For GaInAsP (R3m), we want the biaxial strain in the (0001) plane at which its mean nearest-neighbour distance equals 2.4555 Å within 0.0009 Å. Runs with PBE in VASP settle this. The settings available for the runs were -1, -0.5, 0, +0.5 and +1 %, and no others.

The first run, at 0 %, gives 2.4604 Å. The value so far is too high. Since stretching a crystal usually moves its atoms apart, the next setting should lie on the side that corrects this, so we try -1 %, which gives 2.4513 Å. From the last two runs, a linear estimate gives about -0.54 %. We take the nearest available setting, -0.5 %, and obtain 2.4559 Å. With this result inside the tolerance, we can stop the search.

The table below lists all the runs described above, in the order in which they were made.

```
strain (%)  mean nearest-neighbour distance (Å)
0                                        2.4604
-1                                       2.4513
-0.5                                     2.4559
```